## Maximum gap near the Fermi level of Al3InSb4 (P-43m) tuned by share of Sb replaced by Ge

Task: find the share of Sb replaced by Ge at which the maximum gap near the Fermi level of Al3InSb4 (P-43m) reached 1.25 eV, within 0.02 eV. Calculations were run with mBJ in VASP. The calculations started from structures already relaxed with r2SCAN. Runs were possible only at 0, 6.25, 12.5 and 25 %.

Run 1 was made at 12.5 % and gave 1.22 eV.

Too low. With only one point the direction was not known, so a second run followed at 6.25 %, giving 1.30 eV.

Neither 6.25 % nor 12.5 % gave a result within the tolerance, although the target of 1.25 eV fell between them and no setting lay between the two. The nearest result was 1.22 eV, from 12.5 %. Interpolating linearly between them gave an estimate of about 10.2 %.